Which of 10 crystals of space group Fm-3m that contain chlorine has a minimum optical phonon frequency of 51.72 cm⁻¹, within 1.00 cm⁻¹? Candidates were calculated one after another with r2SCAN in the unnamed code. Earlier calculations provide the mean nearest-neighbour distance for every candidate, as given below.

```
candidate   mean nearest-neighbour distance (Å)
Cs2AgBiCl6                               2.9248
Cs2PtCl6                                 2.6339
Cs2AlAgCl6                               2.6482
Cs2InAgCl6                               2.7928
Cs2ZrCl6                                 2.7538
Cs2ScAgCl6                               2.7622
Cs2LiYCl6                                2.8340
Cs2TeCl6                                 2.8205
Cs2LiLaCl6                               2.8500
Rb2SnCl6                                 2.7039
```

The choice of the next candidate was based on earlier results for crystals of space group Fm-3m that contain chlorine, in which a larger mean nearest-neighbour distance mostly accompanies a lower minimum optical phonon frequency.

For Cs2TeCl6, the first candidate, the calculated minimum optical phonon frequency is 46.45 cm⁻¹. Being too low, the value calls for a smaller mean nearest-neighbour distance. For Cs2InAgCl6, with 2.7928 Å, the result is 44.76 cm⁻¹. This step, to Cs2InAgCl6, went against the rule of thumb, indicating that the mean nearest-neighbour distance alone does not decide. The search was continued. Next, Cs2ZrCl6 was chosen for its smaller mean nearest-neighbour distance of 2.7538 Å, since the previous value was too low. It yields 48.21 cm⁻¹. From the last two results, a straight line meets the target at a mean nearest-neighbour distance of roughly 2.7141 Å. Among those left, Rb2SnCl6 is nearest with 2.7039 Å, and its result is 28.82 cm⁻¹. Contrary to expectation, Rb2SnCl6 brought the result further away. Other factors besides the mean nearest-neighbour distance play a role, and the search goes on. With the value below the target, we turned to Cs2PtCl6, whose mean nearest-neighbour distance is smaller at 2.6339 Å, giving 51.75 cm⁻¹. This crystal is therefore the one sought, and the search ended after five runs.